Among 10 crystals of four elements, one with an effective electron mass of 0.081 mₑ, within 0.010 mₑ, is sought. Each candidate gets a separate LAK calculation in VASP. The crystal structures were relaxed beforehand with rev-vdW-DF2. From earlier calculations, the candidates have the following band gaps:

| candidate | structure | band gap (eV) |
|---|---|---|
| Zr3Hf2Se3S7 | P3m1 | 0.877 |
| GeBi2Te2Se2 | R3m | 0.771 |
| SnBiSbTe4 | R3m | 0.422 |
| Ge4TeSe2S | Pm | 0.765 |
| Pb4TeSe2S | Pm | 0.772 |
| GePbSeS | Pm | 0.567 |
| HfSn2Se3S3 | P3m1 | 0.842 |
| GeBi2Sb2Te7 | P3m1 | 0.318 |
| GeSn2Se3S3 | P3m1 | 0.562 |
| InAgBrCl | Amm2 | 1.717 |

Within crystals of four elements, earlier results indicate that the effective electron mass is mostly larger where the band gap is larger. This guides which candidate comes next.

The first candidate is GeBi2Te2Se2, with an effective electron mass of 0.173 mₑ. The value exceeds the target, which points to a smaller band gap. GePbSeS, with 0.567 eV, gives 0.450 mₑ. For GePbSeS, the result moved away from the target. The band gap is only a rough guide, and another candidate comes next. Since the result lies above the target, SnBiSbTe4 comes next, with a smaller band gap of 0.422 eV. Its value is 0.108 mₑ. Drawing a straight line through the two latest points gives a band gap near 0.411 eV, so GeBi2Sb2Te7 (0.318 eV) is next. It gives 0.079 mₑ. The target is met by GeBi2Sb2Te7, at 0.079 mₑ, after four runs.